### A target minimum direct gap among crystals of four elements

This entry looks for a minimum direct gap of 2.35 eV, to within 0.10 eV, among 11 crystals of four elements, calculating one candidate at a time with HISS in the unnamed code. Before these calculations, all crystal structures had been relaxed with r2SCAN. Already available for every candidate is the mean atomic mass, listed here.

```
candidate           mean atomic mass (u)
MgCu2SnSe4 (I-42m)                  73.2
BaNa2SiSe4 (I-42m)                  65.9
Al2GaInP4 (P3m1)                    45.3
Al3GaInP5 (R3m)                     42.0
Zn2CdHgTe4 (R3m)                   119.3
MgCdSi2P4 (I-4)                     39.6
Cu2ZnSnSe4 (I-42m)                  78.4
Al2In2BiP3 (Amm2)                   73.2
Al3InBAs5 (R3m)                     58.1
Al2GaInSb4 (P3m1)                   90.7
Zn2GaIn3O8 (R-3m)                   48.1
```

Within crystals of four elements, earlier results mostly pair a higher mean atomic mass with a smaller minimum direct gap. The selection follows this. First candidate: Al2GaInSb4, with a minimum direct gap of 0.83 eV. With the value too low, Al3InBAs5 comes next for its lower mean atomic mass of 58.1 u, and it gives 0.52 eV. So the rule of thumb fails for Al3InBAs5, whose result moved away from the target. Other factors besides mean atomic mass are at work, and the search continues. With the value too low, MgCdSi2P4 comes next for its lower mean atomic mass of 39.6 u, and it gives 2.39 eV. That matches the target within tolerance, and the search ends with this crystal.